The question is at which biaxial strain in the (0001) plane the mean nearest-neighbour distance of SiGe (R3m) reaches 2.375 Å, within 0.001 Å. This is answered by calculations with PBEsol in the unnamed plane-wave code. Calculations can be carried out at -0.5, 0, +0.5 and +1 % only.

A first calculation was made at 0 %, giving 2.382 Å.

The value so far is too high. Since stretching a crystal usually moves its atoms apart, the next run uses -0.5 %, which gives 2.375 Å. The result is close enough to the target of 2.375 Å, and two runs were needed in total.